The task is to find, among 11 crystals that contain indium, one with a transverse speed of sound of 2.66 km/s, within 0.03 km/s. Candidates are calculated one after another with GFN1-xTB in tblite.

The following table collects the volume per atom of the candidates, as obtained in earlier calculations.

```
candidate     structure  volume per atom (Å³)
Al3In2AsP4          R3m                 23.36
Ga5InAs3P3         P31m                 23.40
Ga4InAs4P           I-4                 23.87
In3As2P            Pmm2                 27.52
In5AsP4            Imm2                 26.87
AlGaIn2P4            Cm                 23.88
InP           NiAs type                 20.59
Al2Ga3InP6           C2                 22.53
Al2Ga2InAsP4         Cm                 22.61
AlGa4InAs5P          Cm                 23.55
GaIn6P7             R3m                 25.89
```

We can use a trend from earlier results for crystals that contain indium: those with a larger volume per atom mostly show a lower transverse speed of sound. Starting with Al3In2AsP4, we obtain 2.72 km/s. The value is too high. AlGa4InAs5P, whose volume per atom is larger at 23.55 Å³, comes next and gives 2.40 km/s. The result lies below the target, so we pick Ga5InAs3P3, whose volume per atom of 23.40 Å³ is smaller. Its result is 2.66 km/s. This matches the target of 2.66 km/s within the tolerance, so this crystal is the one we were looking for, found after three runs.